The aim is the biaxial strain in the (010) plane at which Mg2SiGeO6 (Cc) has a volume per atom of 10.541 Å³, to within 0.030 Å³. Calculations use PBEsol in VASP 6.6.1. Runs are restricted to -2.4, -1.2, 0, +1.2 and +2.4 %, and the search is confined to these settings.

The first run, at +1.2 %, gives 10.697 Å³.
It is known that stretching a crystal usually gives it more volume. Because the current value is too high, the next run used -1.2 % and obtained 10.400 Å³.
A linear estimate puts the target at roughly -0.1 %, so the next run is at 0 %, the closest setting. It gives 10.545 Å³.
That result is within the tolerance, and the search stops after three runs.